**Finding the thickness of a film with (110) faces that gives FePt (P4/mmm) the wanted net spin moment per atom**

For FePt (P4/mmm), which thickness of a film with (110) faces gives a net spin moment per atom of 1.785 μB within 0.006 μB? Calculations with PBEsol in VASP answer this. The calculations cover 3.8, 5.7, 7.6 and 9.5 Å. No other settings are available.

We begin at 5.7 Å and get 1.740 μB. That is too low. One run does not show which way to go, so a second run is made at 9.5 Å. It gives 1.676 μB. The change made it worse. We reverse and run at 3.8 Å. It gives 1.787 μB. The target was 1.785 μB. This result is within the tolerance, so the search stops.